**Strain along [010] under uniaxial stress as a route to a target uniaxial stress in Zn3TeSeS (Imm2)**

To find the strain along [010] under uniaxial stress that brings the uniaxial stress of Zn3TeSeS (Imm2) to 3.11 GPa within 0.30 GPa, runs with Stillinger-Weber in LAMMPS 22 Jul 2025 are made at several settings. Runs could be performed at -3, -1.5, +1.5 and +3 % and at no other settings.

At -3 %, the first run yields -3.26 GPa. The value so far was too low. Since more stretching needs more tensile stress, the next run moved to +1.5 %, which gave 1.55 GPa. A straight line through the last two runs reaches the target at about +3.0 %. The nearest available setting is +3 %, which gives 2.91 GPa. That result is within the tolerance, and no further runs were needed.